How to screen crystals that contain indium for a target longitudinal speed of sound

Using PET-MAD-S 1.6 in UPET 0.3.1, we will calculate the longitudinal speed of sound of 13 crystals that contain indium one by one until we find one at 5.43 km/s, allowing a deviation of 0.10 km/s. As a starting point, the known mean atomic mass of every candidate is listed in the table below.

```json
[
  {"candidate": "AlInBiAs (Pmm2)", "mean atomic mass (u)": 106.43},
  {"candidate": "Al3Ga2InP2N4 (Cm)", "mean atomic mass (u)": 37.77},
  {"candidate": "AlGaIn2Sb4 (I-42m)", "mean atomic mass (u)": 101.67},
  {"candidate": "GaInB2Sb4 (Cm)", "mean atomic mass (u)": 86.65},
  {"candidate": "GaInTeS2 (Imm2)", "mean atomic mass (u)": 75.25},
  {"candidate": "Al7Ga2InSb6As4 (Pm)", "mean atomic mass (u)": 73.67},
  {"candidate": "Ga4In4Sb7As (Pm)", "mean atomic mass (u)": 104.09},
  {"candidate": "Sc2InF9 (Cmmm)", "mean atomic mass (u)": 31.31},
  {"candidate": "AlGa2InBi2As2 (Pm)", "mean atomic mass (u)": 106.13},
  {"candidate": "GaInN2 (P3m1)", "mean atomic mass (u)": 53.14},
  {"candidate": "AlIn2P3 (I-4m2)", "mean atomic mass (u)": 58.26},
  {"candidate": "GaIn2SbAs2 (P3m1)", "mean atomic mass (u)": 95.16},
  {"candidate": "AlIn2AsN2 (Imm2)", "mean atomic mass (u)": 59.93}
]
```

Among crystals that contain indium, those with a higher mean atomic mass have mostly shown a lower longitudinal speed of sound in earlier results. That rule guides the choice here.

Starting with AlGaIn2Sb4, the calculation yields 3.80 km/s. This is too low, so a crystal with a lower mean atomic mass is taken next: GaInTeS2, with 75.25 u. It gives 3.22 km/s. This time the rule of thumb did not hold: GaInTeS2 took us further from the target. Clearly the mean atomic mass is not the only factor, so we go on. Because the result is too low, we choose Sc2InF9, whose mean atomic mass of 31.31 u is lower. Its result is 6.96 km/s. Using a straight line through the two latest results, the estimate is a mean atomic mass of about 49.29 u. Of the candidates left, GaInN2 (53.14 u) is closest, and its result is 6.26 km/s. Next, we draw a straight line through the last two results. It meets the target near a mean atomic mass of 79.02 u, so we take Al7Ga2InSb6As4, the closest remaining candidate at 73.67 u, and get 4.64 km/s. From the last two results, a linear estimate points to a mean atomic mass of roughly 63.66 u. We try AlIn2AsN2, whose mean atomic mass of 59.93 u is nearest, and obtain 5.43 km/s. That value is close enough to the target of 5.43 km/s, and this crystal is the one the search was after. It took six runs.